At which biaxial strain in the (111) plane does the volume per atom of Ca3In (Fm-3m) come to 33.25 Å³, within 0.06 Å³? We determine this with PBE in SIESTA. The available settings are -0.75, 0, +0.75 and +1.5 %, and no others.

A first calculation at 0 % gives 32.83 Å³. The value so far is too low. Since stretching a crystal usually gives it more volume, the next run moves to +0.75 %, which gives 33.23 Å³. The value falls within the tolerance, and the search concludes here.